I wanted to find which of 14 crystals that contain tin has a band gap of 1.035 eV, within 0.200 eV, calculating the band gap for one candidate at a time with r2SCAN0 in VASP. Structural relaxation was done separately, with r2SCAN, before these runs.

The table below lists the mean atomic mass of each candidate, which was already known.

| candidate | mean atomic mass (u) |
|---|---|
| Cu2HgSnSeS3 (Cm) | 78 |
| PtSnS4 (Imma) | 74 |
| Cd2Ag4GeSnS8 (Pm) | 69 |
| Hf2GeSnO8 (Immm) | 56 |
| Rb2SnF6 (Fm-3m) | 45 |
| MgZnSn2As4 (Aem2) | 78 |
| KScSn2O6 (Amm2) | 42 |
| Ba2TiSnO6 (P4/mmm) | 54 |
| SnO2 (I4_1/amd) | 50 |
| TiSnO4 (Pnc2) | 38 |
| ZnSnAs2 (I-42d) | 83 |
| Si4Ge5Sn (Imm2) | 59 |
| CuAgHgSnTe4 (I-4) | 125 |
| CdAg2SnSe4 (I-42m) | 95 |

I guide the choice by a trend seen in earlier results for crystals that contain tin: those with a higher mean atomic mass mostly have a smaller band gap.

Starting candidate: Hf2GeSnO8, result 4.909 eV. The result is above the target. Next came ZnSnAs2, with a higher mean atomic mass of 83 u, which gave 1.598 eV. By a linear estimate from the last two results, the target corresponds to a mean atomic mass near 88 u. The closest candidate left is CdAg2SnSe4, at 95 u. It gave 1.584 eV. To bring the value down, I picked CuAgHgSnTe4, with a higher mean atomic mass (125 u), and got 0.979 eV. For CuAgHgSnTe4 I obtained 0.979 eV, which meets the target. In total I needed four runs.